This entry records a search among 9 crystals of space group Pa-3 that contain oxygen for one with a volume per atom of 10.148 Å³, to within 0.100 Å³. Candidates are calculated one after another using PBEsol in the unnamed code.

As a guide, the mean atomic mass of each candidate is tabulated below.

| candidate | mean atomic mass (u) |
|---|---|
| WO2 | 71.95 |
| GeO2 | 34.88 |
| SnO2 | 50.24 |
| NbO2 | 41.63 |
| SiO2 | 20.03 |
| AlHO2 | 15.00 |
| LuHO2 | 51.99 |
| IrO2 | 74.74 |
| ZnO2 | 32.46 |

In earlier work on crystals of space group Pa-3 that contain oxygen, crystals with a higher mean atomic mass have mostly shown a larger volume per atom. The next candidate is chosen with this in mind. Starting with SiO2, the result was 7.353 Å³. Too low. Following the rule of thumb, LuHO2 was chosen next for its higher mean atomic mass of 51.99 u, and it gave 9.981 Å³. The value lies below the target. The next calculation was for WO2, which has a higher mean atomic mass (71.95 u), and the result was 10.126 Å³. The result matches the target of 10.148 Å³, so this is the crystal that was looked for. The search took three runs.